Looking through crystals that contain zinc for a set effective hole mass

The task is to find, among 11 crystals that contain zinc, one with an effective hole mass of 0.73 mₑ, give or take 0.02 mₑ. Each candidate is calculated in turn with r2SCAN in GPAW.

For each candidate, the minimum direct gap comes from earlier calculations. They are listed below.

| candidate | minimum direct gap (eV) |
|---|---|
| Zn3Cd3Te5S (P3m1) | 0.918 |
| Sr4MgZnN4 (Cmmm) | 0.512 |
| Zn2Ge2AsP3 (C2) | 1.520 |
| ZnCd2HgSe4 (P3m1) | 0.587 |
| Li6ZnS4 (P6_3mc) | 3.498 |
| Zn3CdSe3S (R3m) | 1.677 |
| Zn3HgTe4 (P3m1) | 0.890 |
| Zn2HgTe3 (P3m1) | 0.720 |
| Ba2ZnB2O6 (R-3m) | 4.439 |
| MgZn3O4 (I-42m) | 1.850 |
| ZnBe5Cd3Hg3S12 (P31m) | 1.238 |

Earlier results for crystals that contain zinc show a pattern. Those with a larger minimum direct gap mostly have a larger effective hole mass. That helps steer the search.

1. Starting with Zn2HgTe3, we get 0.17 mₑ.
2. This is below the target. A candidate with a larger minimum direct gap should help, and Li6ZnS4 has one, at 3.498 eV. Its result is 0.74 mₑ.

The result falls within the tolerance. This is the crystal the search set out to find.